For Zr3Si3N8 (R3), we search for the biaxial strain in the (0001) plane that gives a minimum direct gap of 2.38 eV within 0.01 eV. The runs use LDA in CP2K. All geometries had been optimized with PBEsol before this work. Calculations are available only at -4.5, -3, -1.5 and 0 %.

At -3 %, the result is 2.51 eV.

This exceeds the target. A single run gives no direction. At -4.5 %, the result is 2.59 eV.

A straight line through the last two points meets the target near -0.6 %. We take 0 %, the nearest setting, which gives 2.37 eV.

With 2.37 eV at 0 %, the target of 2.38 eV is met after three runs.

The runs are summarized below in the order performed.

| strain (%) | minimum direct gap (eV) |
|---|---|
| -3 | 2.51 |
| -4.5 | 2.59 |
| 0 | 2.37 |